Here we look for a biaxial strain in the (100) plane that brings the volume per atom of Si3Ge9Sn4 (Cm) to 24.50 Å³. The tolerance is 0.05 Å³. The runs use MACE-MPA-0 in MACE. Keep the available settings in mind. They are -3, -2, -1 and 0 %, and nothing in between.

The first run, at -2 %, gives 24.82 Å³.

With the value too high, we look to what we know: stretching a crystal usually gives it more volume. This points to -3 %, which gives 24.49 Å³. The search ends here, after two runs, since this result meets the target within the tolerance.